## A target minimum direct gap among crystals that contain fluorine

Among 14 crystals that contain fluorine, we look for one with a minimum direct gap of 4.11 eV ± 0.10 eV. Candidates are calculated one by one with LDA in GPAW. Before these calculations, the structures were relaxed with PBE+D3(BJ).

The following table gives the mean atomic mass, already known, for each candidate.

| candidate | mean atomic mass (u) |
|---|---|
| TiBr2F2 (Cmmm) | 49 |
| Ta2PtP3F3 (Cm) | 79 |
| SnBr2F2 (Cmmm) | 63 |
| BiAsN2F2 (C2/c) | 58 |
| GeSnF8 (C2/m) | 34 |
| TiSnF8 (Cmmm) | 32 |
| TeF4 (P2_12_12_1) | 41 |
| HfTiF8 (P2) | 38 |
| SiGeN2F2 (Cmmm) | 28 |
| Ca2CdSnF8 (P4mm) | 39 |
| CaCdF4 (P4/nmm) | 38 |
| LiBiNF (R3m) | 62 |
| CaGeF4 (P4/nmm) | 31 |
| SnPF (P3m1) | 56 |

Among crystals that contain fluorine, a higher mean atomic mass has mostly gone with a smaller minimum direct gap in earlier results, and the search uses this.

The first candidate is SnBr2F2, with a minimum direct gap of 1.05 eV. The last result is below the target, so CaGeF4 follows, whose mean atomic mass of 31 u is lower. It yields 4.08 eV. With this result, the crystal fits the target of 4.11 eV, and no further candidates are needed. The search took two runs.